**Formation energy among crystals that contain magnesium**

The task is to find, among 14 crystals that contain magnesium, one with a formation energy of −1.723 eV/atom, within 0.090 eV/atom. Candidates are calculated one by one with PBEsol in VASP.

The mean nearest-neighbour distance of every candidate has been calculated before. These values appear in the table.

```
candidate	mean nearest-neighbour distance (Å)
MgCr2O4 (spinel)	1.9791
MgCdW2O8 (P2)	1.8978
MgZnGa (I-4m2)	2.6241
DyMg (CsCl type)	3.2657
Mg2Zn5CdO8 (Pm)	1.9772
Mg3Zn4CdO8 (R-3m)	2.1280
Mg3HgTe2Se2 (Pmmm)	2.8278
KMg9Co2 (P6/mmm)	2.7462
MgMoO3 (Cmcm)	2.0383
Mg3CdHgSe4S (Pm)	2.5486
MgTiN2 (P6_3/mmc)	2.1154
Mg3HgTe4 (R3m)	2.7936
Mg3BeSe4 (P-43m)	2.3805
MgSnBiP (I2_12_12_1)	2.6330
```

Earlier results for crystals that contain magnesium show that a larger mean nearest-neighbour distance mostly goes with a higher formation energy. This guides the choice among these candidates.

1. The first candidate is KMg9Co2. Its formation energy comes out at 0.140 eV/atom.
2. The result is above the target, so we pick a crystal with a smaller mean nearest-neighbour distance. This is Mg2Zn5CdO8, with 1.9772 Å. It yields −1.713 eV/atom.

This is within the tolerance. The search is complete.